**Step by step: setting the uniaxial stress of Mg7PbTe2Se6 (Amm2) with the strain along [001] under uniaxial stress**

At which strain along [001] under uniaxial stress does the uniaxial stress of Mg7PbTe2Se6 (Amm2) reach 0.23 GPa? We allow a tolerance of 0.04 GPa and find the answer with PBE+D3(BJ) calculations in SIESTA. Before we look for an answer, keep in mind that calculations can only be run at a fixed set of settings, namely -2.4, -1.2, +1.2 and +2.4 %.

The first run, at +2.4 %, gives 0.46 GPa. The value so far is too high. We know that more stretching needs more tensile stress, so the next setting should lie on the side this points to. We try +1.2 %, which gives 0.23 GPa. Because this is within the tolerance, the search is finished after two runs.